## Tuning the band gap of Cu5AuI6 (P3m1) through the biaxial strain in the (11-20) plane

We determine, through calculations with PBEsol in VASP 6.6.1, the biaxial strain in the (11-20) plane at which the band gap of Cu5AuI6 (P3m1) equals 0.80 eV within 0.01 eV. Because the runs could be performed only at -2, -1, 0, +1 and +2 %, the search for the wanted value is restricted to these settings.

At +1 %, the initial run gives 0.71 eV.

The result lies below the target, and with only one run the direction is unknown, so a second run follows at −1 %, giving 0.78 eV.

Following a linear estimate of about −1.6 % from the last two runs, we take the closest available setting, −2 %, which gives 0.80 eV.

The result falls within the tolerance, which ends the search after three runs.